### Setting the band gap of Ba2TiSnO6 (P4/mmm) through the choice of pressure

Using VASP with HSE03, we change the pressure for Ba2TiSnO6 (P4/mmm) until its band gap lies within 0.030 eV of 4.255 eV. All crystal structures had been relaxed with PBEsol before these calculations. Only 0, 4, 8 and 16 GPa are available as settings for the runs.

At 0 GPa, the first result is 3.741 eV.

Since the first run, at an extreme setting, came out too low, the search can only move in one direction. 8 GPa is next and yields 4.240 eV.

The result is close enough to 4.255 eV, and the search ends here.